**A worked search through crystals that contain silver for a given formation energy**

Here it is shown how one of 10 crystals that contain silver can be found with a formation energy within 0.0100 eV/atom of 0.0545 eV/atom. Each calculation is made with PBEsol in GPAW and covers a single candidate. The volume per atom of each candidate is known from earlier calculations and is listed in the following table.

```
candidate  structure  volume per atom (Å³)
ZrAg       CsCl type                 19.45
InAg2Au        P-3m1                 18.23
Ag3Pt3Si2       Pmmm                 15.14
CuAgAs2S2     Pmc2_1                 20.79
Y2CoAg        P4/mmm                 20.41
In5AgAu6        P3m1                 19.96
NbAg            Cmme                 16.98
K2VAgSe4        Fddd                 27.51
CoAg3           Pmmm                 15.22
CuAgI2          P3m1                 29.94
```

From earlier results it is known that, for crystals that contain silver, the formation energy is mostly lower when the volume per atom is larger. This rule, which is limited to crystals that contain silver, is followed here. The calculation is first made for CoAg3, giving 0.3143 eV/atom. This result is too high, so a crystal with a larger volume per atom is chosen next: ZrAg, whose volume per atom is 19.45 Å³. It gives -0.0131 eV/atom. A straight line through the last two results puts the target at a volume per atom of about 18.58 Å³. Of the remaining candidates, InAg2Au comes nearest, with 18.23 Å³, and gives 0.0119 eV/atom. From the last two results, a straight line suggests a volume per atom of about 16.15 Å³. The candidate closest to this is NbAg, with 16.98 Å³, and a value of 0.0605 eV/atom is found. This crystal is therefore the one that was looked for, and the search is complete.